We want to find, among 11 crystals of space group Pm, one with a minimum direct gap of 1.073 eV (within 0.050 eV). Each candidate is calculated in turn using HSE06@PBE in GPAW 26.7.0. All structures used here come from an earlier relaxation with PBE+D3(BJ). Here is the mean atomic mass of every candidate, which is already available.

```
candidate     mean atomic mass (u)
WMo3S8                       60.68
PtSnSeS3                     81.49
Bi3SbTe5Se                  146.57
Mo4TeSe4S3                   76.96
W3MoTe2Se6                  114.71
Hf2PS2Cl                     81.25
MgCdSn2O4                    54.77
Hf2Se3S3                     86.26
Al4Te2SeS                    59.27
Al8Se5S3                     44.18
Bi2SbAsTe5Se                133.16
```

Earlier results for crystals of space group Pm suggest that a higher mean atomic mass usually goes with a smaller minimum direct gap, and we use that to guide the choice.

1. The first candidate, Hf2Se3S3, gives 0.900 eV.
2. This is too low. Going to a lower mean atomic mass leads to Hf2PS2Cl, at 81.25 u, which gives 1.080 eV.

That is within tolerance, so this crystal is the answer to the search.